The shear modulus of crystals of space group Cm that contain iridium and the search for a wanted value

Which of 10 crystals of space group Cm that contain iridium has a shear modulus of 44 GPa, within 1 GPa? To answer this, MACE-MPA-0 calculations are run in MACE 0.3.16 on one candidate after another.

The mean nearest-neighbour distance of each candidate, known from earlier calculations, is listed in the table below.

| candidate | mean nearest-neighbour distance (Å) |
|---|---|
| Al5Ni2CuPtIr | 2.48 |
| Ir8Si7Ge | 2.42 |
| Al5Ni2Pt2Ir | 2.51 |
| NiPd2Ir5Si8 | 2.39 |
| Al5Ni2Cu2Ir | 2.46 |
| Ni3Pd2Ir3Si8 | 2.36 |
| Al5CoIr | 2.53 |
| Co2Ni4PtIrSi8 | 2.32 |
| Ir4SiGe3 | 2.48 |
| Ni5Pd2IrSi8 | 2.33 |

For crystals of space group Cm that contain iridium, it is known from earlier results that the mean nearest-neighbour distance and the shear modulus mostly move in opposite directions: those with a larger mean nearest-neighbour distance tend to have a lower shear modulus. This served as a guide in choosing. For Ni3Pd2Ir3Si8, the first candidate, the shear modulus is 76 GPa. This is too high, so a crystal with a larger mean nearest-neighbour distance is tried next: Al5CoIr, whose mean nearest-neighbour distance is 2.53 Å. It gives 44 GPa. This value meets the target within the tolerance, so this crystal is the one being looked for.